Among crystals of space group Cm: a crystal with a target density

Which of 13 crystals of space group Cm has a density of 4.24 g/cm³, within 0.30 g/cm³? This is found by calculations with r2SCAN in VASP 6.6.1, one candidate at a time.

The mean atomic mass is already known for each candidate. It is listed below.

<table>
<tr><th>candidate</th><th>mean atomic mass (u)</th></tr>
<tr><td>AlB3PN3</td><td>16.6</td></tr>
<tr><td>Cd4HgTe2Se3</td><td>114.2</td></tr>
<tr><td>TaW2N3</td><td>98.4</td></tr>
<tr><td>SiGe7</td><td>67.1</td></tr>
<tr><td>MgTiS3</td><td>33.7</td></tr>
<tr><td>In6Sb3PN2</td><td>92.8</td></tr>
<tr><td>TiW2MoO8</td><td>53.3</td></tr>
<tr><td>HfSnS3O</td><td>68.2</td></tr>
<tr><td>AlGa2In3Te6</td><td>106.4</td></tr>
<tr><td>WMoSi2Ge2</td><td>80.2</td></tr>
<tr><td>BaAg2GeSeS3</td><td>75.1</td></tr>
<tr><td>Cd6TeSe4S</td><td>95.8</td></tr>
<tr><td>TiCu4GeS6</td><td>47.3</td></tr>
</table>

Among crystals of space group Cm, a higher mean atomic mass has mostly been found together with a higher density. The choice of candidates is guided by this.

For WMoSi2Ge2, taken first, a density of 9.37 g/cm³ is found. The value is too high. The next candidate, MgTiS3, has a lower mean atomic mass (33.7 u). For it, 2.79 g/cm³ is obtained. The target is placed at a mean atomic mass of about 43.9 u by a straight line. The nearest candidate left is TiCu4GeS6, with 47.3 u. It gives 4.27 g/cm³. This crystal is accordingly the one looked for, and no further crystals are examined.